Target: a density of 6.38 g/cm³ for GeO2 (rutile), within 0.01 g/cm³. To get there, the pressure is changed and each run is calculated in UPET with PET-OMAD-S. Calculations are limited to 0, 3, 6 and 9 GPa.

Starting at 0 GPa, the calculation gives 6.15 g/cm³. Pressure raises the density. With the value too low, that points to 6 GPa as the next setting. Result: 6.31 g/cm³.

A straight line through the last two runs reaches the target at about 8.6 GPa. The nearest available setting is 9 GPa, which gives 6.38 g/cm³. Done after three runs. The setting 9 GPa gives 6.38 g/cm³.